We sought, among 11 crystals with the rutile structure, one with an elastic constant C33 of 550.55 GPa, within 9.00 GPa. The elastic constant C33 was calculated for one candidate at a time, using r2SCAN in the unnamed code.

Earlier calculations provide the volume per atom for every candidate, as given below.

| candidate | volume per atom (Å³) |
|---|---|
| IrO2 | 10.61 |
| SiO2 | 7.79 |
| RuO2 | 10.39 |
| TiO2 | 10.40 |
| HfO2 | 12.56 |
| NbO2 | 11.77 |
| VO2 | 9.72 |
| WO2 | 10.99 |
| SnO2 | 12.09 |
| Ti2N | 12.27 |
| GeO2 | 9.31 |

The choice of the next candidate was based on earlier results for crystals with the rutile structure, in which a larger volume per atom mostly accompanies a lower elastic constant C33. With RuO2 as the first candidate, the elastic constant C33 is 581.36 GPa. Being too high, the value calls for a larger volume per atom. For IrO2, with 10.61 Å³, the result is 668.40 GPa. Contrary to expectation, IrO2 brought the result further away. Other factors besides the volume per atom play a role, and the search goes on. With the value above the target, we turned to SnO2, whose volume per atom is larger at 12.09 Å³, giving 437.82 GPa. From the last two results, a straight line meets the target at a volume per atom of roughly 11.37 Å³. Among those left, WO2 is nearest with 10.99 Å³, and its result is 547.11 GPa. Accordingly, this is the crystal being sought, found after four runs.